The task was to find the pressure that brought the volume per atom of AlGaIn2S6 (P-6m2) to 20.31 Å³, within 0.02 Å³. Each run was a PBEsol calculation done in the unnamed code. We could only run calculations at 0, 0.5, 1, 1.5 and 2 GPa, so we limited the search to these settings.

We started at 0 GPa and got 20.66 Å³. At this point the value was too high. We knew that pressure lowers the volume per atom, so we chose 0.5 GPa as the next setting, on the side that this pointed to. It gave 20.53 Å³.

From the last two points, a straight line gave about 1.35 GPa for the target. The nearest available setting was 1.5 GPa. It gave 20.30 Å³. That was close enough, and the search ended here.

The runs described so far are gathered in the following table, in the order in which they were done.

| pressure (GPa) | volume per atom (Å³) |
|---|---|
| 0 | 20.66 |
| 0.5 | 20.53 |
| 1.5 | 20.30 |